To find which of 12 crystals that contain selenium reaches a bulk modulus of 76.9 GPa within 1.0 GPa, the bulk modulus is calculated for one candidate after another with WC in SIESTA.

From earlier calculations, the volume per atom values are as follows.

\begin{tabular}{lrr}
\hline
candidate & structure & volume per atom (Å³) \\
\hline
FeRuSe4 & P2/m & 17.485 \\
CdSe & rock salt & 22.229 \\
HgSe & zinc blende & 29.835 \\
HgSe2 & Pa-3 & 24.975 \\
ZnSe2 & Pa-3 & 20.796 \\
MgSn3Se4 & Pm-3m & 25.799 \\
CdSe2 & Pa-3 & 24.247 \\
MgHgSe2 & P3m1 & 28.311 \\
BaLi2Se2 & I4/mmm & 22.734 \\
ZnAlPSe & R3m & 21.741 \\
InAgSeS & R3m & 20.811 \\
CaCuSe2 & P4/mmm & 22.143 \\
\hline
\end{tabular}

Among crystals that contain selenium, a larger volume per atom mostly goes with a lower bulk modulus, according to earlier results. The search uses this.

Starting with ZnAlPSe gives a bulk modulus of 73.2 GPa.

The result falls short of the target. Next is a crystal with a smaller volume per atom, ZnSe2 (20.796 Å³), which gives 77.1 GPa.

With 77.1 GPa, ZnSe2 meets the target after two runs.